Using VASP with PBEsol, we go through 10 crystals that contain strontium, one at a time, to find a mean nearest-neighbour distance of 2.067 Å within 0.050 Å. Here are the candidates together with their known mean atomic mass.

| candidate | structure | mean atomic mass (u) |
|---|---|---|
| BaSrCr2O6 | Fm-3m | 42 |
| SrTiNi2As2 | R3m | 67 |
| Sr2Cu3Br2O4 | I4/mmm | 54 |
| SrTiO3 | P4mm | 37 |
| SrZrRuPbO6 | Pmmm | 58 |
| SrHfPb2O6 | Fm-3m | 78 |
| Sr3Ca3Hg4 | Amm2 | 119 |
| SrHfCd4Sb4 | P2/m | 120 |
| SrAg2Si2 | I4/mmm | 72 |
| SrICl | half-Heusler | 83 |

Earlier results give us a hint for crystals that contain strontium. Those whose mean atomic mass is higher mostly have a mean nearest-neighbour distance that is larger, so we pick candidates with that in mind.

We start with SrHfPb2O6, whose mean nearest-neighbour distance comes out as 2.259 Å.

We need to come down, so we try a lower mean atomic mass: SrAg2Si2 at 72 u, which gives 2.631 Å.

Against expectation, SrAg2Si2 ends up further from the target. The mean atomic mass is only part of the picture, and the search continues. With the result above the target, the next choice is BaSrCr2O6, which has a lower mean atomic mass of 42 u. Its result is 2.079 Å.

With this result within the tolerance, we have found our crystal after three runs in total.